**The mean nearest-neighbour distance of Ge2CO2 (single layer) as a function of biaxial strain in its plane**

Using PET-MAD-S 1.6 in UPET 0.3.1, we look for the biaxial strain in its plane at which Ge2CO2 (single layer) reaches a mean nearest-neighbour distance of 1.820 Å, allowing a deviation of 0.002 Å. Runs exist for -3, -1.5, 0, +1.5 and +3 % and for no other settings, so the question has to be answered on this grid.

At 0 %, the starting point, the result is 1.830 Å. As stretching a crystal usually moves its atoms apart, and the present value is too high, the search moves towards -3 %. With this setting we obtain 1.813 Å. A straight line through the last two runs reaches the target at about -1.8 %. The nearest setting available is -1.5 %, which gives 1.821 Å. This agrees with the target within the tolerance, which concludes the search.